For MgGa2GeN4 (Pmm2), which biaxial strain in the (001) plane brings the minimum optical phonon frequency to 146.8 cm⁻¹? We accept a result within 0.7 cm⁻¹. Calculations are done with PET-MAD-S 1.6, using UPET 0.3.1. Only -2, -1, 0, +1 and +2 % can be used as settings.

The search begins at 0 %, where the value is 144.0 cm⁻¹. This is too low. One run does not show which way to go. So a second run is made at −1 %. It gives 140.5 cm⁻¹. From the last two runs, a linear estimate gives about +0.8 %. The closest setting we can use is +1 %. This gives 147.3 cm⁻¹. This meets the target of 146.8 cm⁻¹. The search took three runs.

Table of runs, in the order made:

| strain (%) | min. optical phonon at Γ (cm⁻¹) |
|---|---|
| 0 | 144.0 |
| −1 | 140.5 |
| 1 | 147.3 |